### A search among crystals of space group P-3m1 for a chosen maximum zone-centre phonon frequency without LO shift

The question was which of 10 crystals of space group P-3m1 has a maximum zone-centre phonon frequency without LO shift of 166 cm⁻¹, within 20 cm⁻¹. The maximum zone-centre phonon frequency without LO shift had to be calculated with SevenNet-l3i5 in SevenNet 0.13.0 for one candidate at a time.

The table below lists the volume per atom of each candidate, as known from earlier calculations.

| candidate | volume per atom (Å³) |
|---|---|
| Ti3Ni2 | 15.611 |
| Nb2SnPb3O9 | 15.987 |
| CaMg2Bi2 | 30.811 |
| Sc2GaInS6 | 22.887 |
| Rb3Ta2NbO9 | 13.589 |
| Ta7CrN8 | 10.740 |
| CaMg2N2 | 13.421 |
| SrCa2Sb2 | 36.501 |
| Ni5CuSn6 | 17.564 |
| GePb2S3 | 24.763 |

In earlier results for crystals of space group P-3m1, the volumes per atom and maximum zone-centre phonon frequencies without LO shift mostly move in opposite directions, a larger volume per atom going with a lower maximum zone-centre phonon frequency without LO shift. I used this when choosing among the candidates.

The first calculation, for Ta7CrN8, gave 618 cm⁻¹. To bring the value down, the next crystal needed a larger volume per atom. I took Sc2GaInS6, with 22.887 Å³, and the result was 390 cm⁻¹. The last two results, taken on a straight line, point to a volume per atom of about 34.821 Å³. With 36.501 Å³, SrCa2Sb2 comes nearest of the remaining candidates, and its result was 166 cm⁻¹. This is the crystal sought. The search took three runs in total.